A search of crystals of four elements for a prescribed minimum direct gap

Among 9 crystals of four elements, we seek a crystal whose minimum direct gap equals 2.96 eV to within 0.20 eV. Candidates are calculated one after the other with mBJ, using VASP. Structural relaxation preceded the calculations and was carried out with PBEsol.

The mean atomic mass of each candidate is already known and is listed in the following table.

```
candidate	structure	mean atomic mass (u)
MgCu2GeTe4	I-4	91.8
Ga2CuAgSe4	I-4	78.3
Y2SiGeO7	Cm	35.5
NaLiAs2Se4	Cm	62.0
YScBi2O6	R3	64.8
AlGaIn3Sb5	Cm	105.0
HfSnPb2O6	I4/m	80.8
Sc4Al3GaN8	Pm	27.7
Zn2Al3GaO8	R-3m	29.2
```

Earlier results for crystals of four elements show that those with a higher mean atomic mass mostly have a smaller minimum direct gap. This guides the choice of the next candidate.

The first candidate is AlGaIn3Sb5, whose minimum direct gap comes out as 0.71 eV.

This is too low, so a crystal with a lower mean atomic mass is taken next: Ga2CuAgSe4, with a mean atomic mass of 78.3 u. It gives 1.03 eV.

Being below the target, the result points to a crystal with a lower mean atomic mass. For YScBi2O6, with 64.8 u, the calculation gives 3.43 eV.

The search ends without a match. Judging by the results so far and by the rule that guided the search, the wanted crystal should have a mean atomic mass between 64.8 u and 78.3 u, yet none of the untried candidates falls in that interval. The closest result was that of YScBi2O6, at 3.43 eV.